At what biaxial strain in the (100) plane does the strain normal to the plane of NiPd2PtSi2 (P-4m2) come to -1.7 %, within 0.2 %? Calculations with PET-OMat-S in UPET 0.3.1 provide the answer. I could run the calculations only at the following settings: -1.5, -0.75, +0.75 and +1.5 %.

A first run at -0.75 % resulted in 0.9 %. It is known that a crystal that is stretched in a plane usually gets thinner across it. Because the current value was too high, this pointed to +0.75 % as the next setting, and the run there gave -0.9 %. According to a linear estimate, the target lies at about +1.42 %. The run at +1.5 %, as close to this as the settings allow, gave -1.8 %. The result meets the target of -1.7 % within the tolerance, which ended the search after three runs.